At which biaxial strain in the (001) plane does the volume per atom of Al2CuPt (P2/m) hit 13.54 Å³, within 0.05 Å³? We find out by running PBEsol calculations in VASP 6.6.1. Keep in mind that the calculations can only be done at -3, -1.5, 0, +1.5 and +3 %.

We start at 0 % and get 13.93 Å³. So far the result is too high. We know that stretching a crystal usually gives it more volume, so that points to -1.5 % as the next setting. It gives 13.71 Å³. The straight line through the two most recent runs hits the target around -2.7 %. At -3 %, the nearest available setting, we get 13.51 Å³. That is inside the tolerance, so the search stops here after three runs.